The task is to find the pressure at which InAuPd2 (Heusler) has a volume per atom of 16.488 Å³, to within 0.050 Å³. Calculations with PET-MAD-S 1.6, performed in UPET 0.3.1, provide the answer. The setup permits calculations at 0, 2.5, 5 and 10 GPa, and no other values can be chosen.

Starting at 5 GPa, the value comes out as 16.185 Å³.

Because the current value is too low and pressure lowers the volume per atom, the setting is moved accordingly. The run at 2.5 GPa gives 16.455 Å³.

The result falls within the tolerance, and the search stops after two runs.